At what biaxial strain in the (010) plane does the volume per atom of MgZnO2 (Pm) reach 11.93 Å³, within 0.01 Å³? This is determined by calculations with rigid-ion Morse in LAMMPS. The runs are restricted to the settings -1, 0, +1 and +2 %. Intermediate values cannot be computed.

At +2 %, the first calculation yields 12.04 Å³. As stretching a crystal usually gives it more volume, and the present result is too high, the setting 0 % lies on the appropriate side. Its run gives 11.84 Å³. A linear estimate through the two latest runs gives about +0.9 %. The run at the nearest setting, +1 %, yields 11.94 Å³. This value meets the tolerance, and no further runs are needed.